For NiPtSiGe (Pmn2_1) I look for the strain along [010] under uniaxial stress that brings the volume per atom to 13.823 Å³, give or take 0.006 Å³, using LDA in VASP 6.6.1. Runs are possible at -1.5, 0, +1.5 and +3 % only, so I have to work with those points.

At 0 % the first run gives 13.857 Å³. The value so far is too high. Since stretching a crystal usually gives it more volume, I moved to −1.5 %, which gives 13.824 Å³. That is within the tolerance, so I stop here after two runs.